At which biaxial strain in the (001) plane does the maximum zone-centre phonon frequency without LO shift of GaInAsP (P-4m2) reach 333.4 cm⁻¹, within 0.6 cm⁻¹? PET-MAD-S 1.6 calculations in UPET are used to find out. Runs are available only at -0.75, 0, +0.75 and +1.5 %.

We begin at +0.75 % and obtain 337.1 cm⁻¹. The value exceeds the target. With a single point the direction is unknown, so the next run is at -0.75 %, giving 344.8 cm⁻¹. A straight line through the last two runs reaches the target at about +1.47 %. The nearest available setting, +1.5 %, gives 333.3 cm⁻¹. This is within the tolerance, and the search ends.